# Finding the biaxial strain in the (0001) plane that sets the mean nearest-neighbour distance of AlInAsP (R3m)

Which biaxial strain in the (0001) plane gives AlInAsP (R3m) a mean nearest-neighbour distance of 2.449 Å, within 0.001 Å? Runs with PBEsol+D3(BJ) in VASP are used to find it. Runs are available only at 0, +1, +2 and +3 %.

At +3 %, the first run gives 2.467 Å. The last result was too high. The next setting was chosen on the side indicated by a known effect. That effect is that stretching a crystal usually moves its atoms apart. With +1 %, the value is 2.455 Å. A straight line through the last two runs reaches the target at about 0.0 %. The nearest available setting is 0 %. It gives 2.448 Å. No further runs are needed. The tolerance is met.